## The volume per atom of Ni7Si4 (P-6m2) as a function of biaxial strain in the (0001) plane

To pin down the biaxial strain in the (0001) plane at which Ni7Si4 (P-6m2) had a volume per atom of 11.228 Å³, within 0.010 Å³, a series of PBEsol runs was made in Quantum ESPRESSO. Only a fixed set of settings was available for the simulations: -0.5, 0, +0.5 and +1 %.

The initial run was made at 0 % and gave 11.149 Å³. The value so far was too low. Since stretching a crystal usually gives it more volume, the next run used +1 %, which gave 11.305 Å³. Fitting a straight line to the last two runs gave an estimate of about +0.51 %. The closest available setting was +0.5 %, and it yielded 11.230 Å³. That was close enough to 11.228 Å³, and the search ended after three runs.